Which of 10 crystals that contain titanium has a mean nearest-neighbour distance of 2.09 Å, within 0.03 Å? Candidates are calculated one at a time, using r2SCAN in the unnamed plane-wave code. Each candidate's mean atomic mass is listed below. No calculation is needed for it.

| candidate | structure | mean atomic mass (u) |
|---|---|---|
| TiZnCO | R3m | 35.31 |
| ZrTiC2 | P-3m1 | 40.78 |
| Ti2AlC | R3m | 33.68 |
| Ti3TaMn4 | C2/m | 68.04 |
| TiTaC | R3m | 80.28 |
| SrTi2PbO6 | P4mm | 48.65 |
| TiRh3 | Cu3Au type | 89.15 |
| TiTa3Al2C2 | P3m1 | 83.59 |
| Ti6Ta5NbAl12 | I4/mmm | 67.03 |
| Ti3N | P6_322 | 39.40 |

For crystals that contain titanium, mean atomic mass and mean nearest-neighbour distance tend to rise together. Earlier results show a higher mean atomic mass mostly paired with a larger mean nearest-neighbour distance. This steers the choice.

The search starts with TiTa3Al2C2. The result is 2.33 Å.

The result is too high. Next is Ti6Ta5NbAl12, with a lower mean atomic mass (67.03 u). It gives 2.82 Å.

Against expectation, Ti6Ta5NbAl12 moved the result away from the target. The mean atomic mass does not explain everything. Since the value is too high, the next candidate is TiZnCO, with a lower mean atomic mass of 35.31 u. Its result is 1.91 Å.

A straight line through the last two results points to a mean atomic mass of roughly 41.58 u. Among those left, ZrTiC2 is nearest with 40.78 u. Its result is 2.26 Å.

The linear estimate calls for a mean atomic mass near 38.12 u. The closest remaining candidate is Ti3N, with 39.40 u. The result is 2.07 Å.

This is the crystal sought. The search ends after five runs.